### Selecting among crystals that contain aluminium by effective electron mass

The search covers 11 crystals that contain aluminium for an effective electron mass of 0.88 mₑ ± 0.02 mₑ. Each candidate is calculated separately with OFR2 in VASP.

The minimum direct gap of each candidate is known from earlier calculations and is listed below.

| candidate | minimum direct gap (eV) |
|---|---|
| ZrAlAu (half-Heusler) | 0.6 |
| LuAl2BiO6 (P4/mmm) | 3.2 |
| LaLuAl2O6 (P4/mmm) | 3.5 |
| AlCdPS (R3m) | 2.0 |
| AlCd2AgSe4 (I-42m) | 1.0 |
| Na2AlGaS4 (I-4) | 3.3 |
| Ba2TaAlO6 (Fm-3m) | 3.7 |
| TiAlAu (half-Heusler) | 0.9 |
| LuYAl2O6 (P4/mmm) | 3.3 |
| AlGaAu2S4 (I-4) | 0.5 |
| HfAlAu (half-Heusler) | 0.9 |

The choice is guided by earlier results for crystals that contain aluminium: where the minimum direct gap is larger, the effective electron mass is mostly larger as well.

1. The search starts with LuAl2BiO6: effective electron mass is 0.41 mₑ.
2. To raise the value, LaLuAl2O6 (minimum direct gap 3.5 eV, so larger) is tried: 0.50 mₑ.
3. The value is too low. Ba2TaAlO6, whose minimum direct gap is larger at 3.7 eV, gives 0.89 mₑ.

Search complete: Ba2TaAlO6, with 0.89 mₑ, after three runs.